Finding the thickness of a film with (10-10) faces at which CdTe (wurtzite) reaches a target ionisation energy

At which thickness of a film with (10-10) faces the ionisation energy of CdTe (wurtzite) comes to 5.458 eV, within 0.005 eV, is settled here by calculations with LDA in GPAW. Before these calculations, all structures were relaxed with PBEsol. Only the settings 4, 7.9, 11.9 and 15.8 Å were available for the runs.

A first run is made at 15.8 Å and gives 5.449 eV. Because the opening run already used the outermost setting and came out too low, the search could move in one direction only. The next run used 11.9 Å, with the result 5.461 eV. Since this result is close enough to the target of 5.458 eV, the search ends.